### Dependence of the volume per atom of CdPbTeSe (R3m) on strain along [0001] under uniaxial stress

A target volume per atom of 28.003 Å³ for CdPbTeSe (R3m), within 0.010 Å³, is approached by varying the strain along [0001] under uniaxial stress, with each run computed using AM05 in VASP. No settings other than -1.6, -0.8, 0, +0.8 and +1.6 % were available for the calculations.

A value of 27.866 Å³ results from the initial calculation at 0 %. The current value was too low. Given that stretching a crystal usually gives it more volume, a run at +0.8 % was carried out, and 27.936 Å³ was found. From a straight line through the two most recent results, the target is expected at about +1.57 %. At +1.6 %, the nearest available setting, 28.006 Å³ is obtained. The target of 28.003 Å³ is thus met within the tolerance, and no further runs were required.